Which share of As replaced by P gives Al5GaAs6 (Pmm2) a lattice parameter a of 4.0120 Å, within 0.0080 Å? Runs with PET-OMAD-S in UPET 0.3.1 settle it. The search is limited to 0, 16.7, 66.7, 83.3 and 100 %, as runs at other settings are not possible.

Starting at 83.3 % gives 3.8884 Å.

That is too low, and one run does not show which way to go. A second run at 100 % gives 3.8648 Å.

Moving the other way, to 66.7 %, gives 3.9132 Å, after the last step led away from the target.

The direction holds, so the next run continues to 16.7 %. It gives 3.9895 Å.

The last two results, joined by a straight line, hit the target at about 2 %. A run at 0 %, the nearest setting, gives 4.0156 Å.

This meets the target of 4.0120 Å within the tolerance, and the search ends after five runs.

Below are the runs in sequence, as described above.

```
share replaced (%),a (Å)
83.3,3.8884
100,3.8648
66.7,3.9132
16.7,3.9895
0,4.0156
```